# How the biaxial strain in the (001) plane sets the volume per atom of Al5Co4Ni (P4/m)

Here we want to know what biaxial strain in the (001) plane brings the volume per atom of Al5Co4Ni (P4/m) to 11.534 Å³, within a tolerance of 0.003 Å³. Each step is a calculation with PBE using VASP 6.6.1. In this tutorial, the only settings we can run are -3.6, -2.4, -1.2 and 0 %.

As a first run, we take 0 %. This gives 11.722 Å³.

So far the value is too high. Since stretching a crystal usually gives it more volume, the next setting should lie on the side this points to, so we try -1.2 %. It gives 11.635 Å³.

Next, we draw a straight line through the last two points. It meets the target near -2.6 %, so we run at -2.4 %, the closest setting, and get 11.540 Å³.

The direction was right, yet the step was too small. Going on to -3.6 % gives 11.523 Å³.

Neighbouring settings -3.6 % and -2.4 % bracket the target of 11.534 Å³, yet neither comes within the tolerance, so no setting works here. Of the two, -2.4 % comes closest, giving 11.540 Å³. Drawing a straight line between the two results, we would reach the target at about -2.8 %.